# Target cohesive energy among crystals that contain carbon

Among 9 crystals that contain carbon, one with a cohesive energy of 4.20 eV/atom ± 0.02 eV/atom is to be found. r2SCAN calculations in VASP 6.6.1 are made for one candidate at a time. All structures had been relaxed beforehand, with r2SCAN+rVV10.

The table below gives the known mean atomic mass of every candidate.

| candidate | structure | mean atomic mass (u) |
|---|---|---|
| CO2 | P4_2/mnm | 14.67 |
| MgC2 | rutile | 16.11 |
| CS2 | rutile | 25.38 |
| CO2 | Cmce | 14.67 |
| CO2 | rutile | 14.67 |
| CO2 | Pbcn | 14.67 |
| Mg3BeC8 | Immm | 14.83 |
| MgBeC4 | Cmmm | 13.56 |
| BeC2 | rutile | 11.01 |

Previous calculations on crystals that contain carbon mostly show a lower cohesive energy for those with a higher mean atomic mass. The search was guided accordingly.

The search is started with CO2 (Cmce). Its cohesive energy is found to be 5.75 eV/atom.

Too high a value is found, so the search moves to a higher mean atomic mass. For CS2, with 25.38 u, 4.20 eV/atom is obtained.

This crystal matches the target of 4.20 eV/atom within the tolerance and is taken as the result of the search.